Using PBEsol in VASP, candidates from 9 crystals that contain tantalum are calculated one after another until one has a density of 12.440 g/cm³, within 0.200 g/cm³. Known mean atomic masses of the candidates:

```
candidate    structure  mean atomic mass (u)
TaVN              P3m1                    82
HfTa3C2           C2/m                   124
Ta3MoSi2          Fmm2                   116
TaV4WC6            P-6                    53
Ta3V3AsP5           Cm                    77
SrLi2TaNbS7       Cmmm                    50
Ta2SiSnC4         P3m1                    70
TaNbCrN3          P3m1                    61
TaVGe             P3m1                   102
```

The choice is guided by earlier results for crystals that contain tantalum: where the mean atomic mass is higher, the density is mostly higher as well.

First: Ta3V3AsP5, with a density of 8.818 g/cm³. Too low. Next comes Ta3MoSi2, with a higher mean atomic mass of 116 u, giving 12.447 g/cm³. This crystal is the one looked for, found after two runs.